**Crystals of three elements: a search by Young's modulus**

The question is which of 11 crystals of three elements has a Young's modulus of 269.51 GPa, to within 9.00 GPa. To answer it, we calculate the Young's modulus candidate by candidate, using MACE-MPA-0+D3(BJ) in MACE. The table below lists the formation energy for each candidate, taken from earlier calculations.

```
candidate         structure  formation energy (eV/atom)
AlIn3Bi4               P3m1                        0.12
LaYS3                  P3m1                       -2.20
Al5Ga2As7                C2                       -0.40
Sc2ZnO4              spinel                       -3.12
B4PN3                 P-43m                       -0.60
Lu2SO2                 Ima2                       -3.26
LiAuO                I4/mmm                       -1.08
Al2InAs3               C222                       -0.33
CaTiO3     cubic perovskite                       -3.32
HfGeO4             P2_12_12                       -2.75
HfSn3S8                C2/m                       -0.82
```

We can use a trend seen in earlier results for crystals of three elements. Those with a higher formation energy mostly have a lower Young's modulus, which tells us where to look.

The first candidate is HfGeO4, which gives 207.43 GPa.

Too low. So we look for a lower formation energy and choose CaTiO3, at -3.32 eV/atom. Its result is 263.76 GPa.

That is the crystal we wanted. The search ends here.